**Tuning the lattice parameter a of AlIn5P6 (P-4m2) by pressure**

Calculations with SCAN in VASP serve to establish the pressure at which AlIn5P6 (P-4m2) attains a lattice parameter a of 4.0677 Å, within 0.0060 Å. The available runs are restricted to the settings 0, 1.5, 3 and 6 GPa.

At 0 GPa, the first run yields 4.1140 Å. As the current value is too high and pressure usually shortens the lattice parameters, the search moves to 3 GPa. The result there is 4.0558 Å.

Since the results at 0 GPa and 3 GPa bracket the target, 1.5 GPa, which lies between them, is chosen next. It yields 4.0836 Å. The results for 1.5 GPa and 3 GPa enclose the target of 4.0677 Å, but both miss it by more than the tolerance, and no other setting lies between them. The best available result is 4.0558 Å, for 3 GPa. A linear estimate puts the target at about 2.4 GPa.